### Finding a match for a specified longitudinal speed of sound among crystals of space group R3

We searched among 13 crystals of space group R3 for one with a longitudinal speed of sound of 3.865 km/s, within 0.100 km/s, calculating the longitudinal speed of sound with MACE-MPA-0 in MACE for one candidate at a time. For all candidates, the mean atomic mass is available in advance and is summarized below.

```
candidate,mean atomic mass (u)
CaSc2SnO6,34
Mn2NiSnO6,38
Ni3PdSi4,49
Cr2AlSbSe6,73
Sc3Ga2InN6,39
Cu2GeSnO6,41
Lu2MgHfO6,65
LaSc2GaO6,39
La2MnCdO6,54
In4Ni3Pt,104
Sc2AlBiO6,42
Mg4SiGeSn2O12,31
LuSc2AlO6,39
```

The choice of candidates was guided by earlier results for crystals of space group R3, in which a higher mean atomic mass mostly goes together with a lower longitudinal speed of sound.

The search started with LaSc2GaO6, whose longitudinal speed of sound comes out as 6.547 km/s. This is above the target, so we turned to a crystal with a higher mean atomic mass, namely Cr2AlSbSe6 (73 u), which gives 3.893 km/s. This crystal is therefore the one sought, and the search ended after two runs.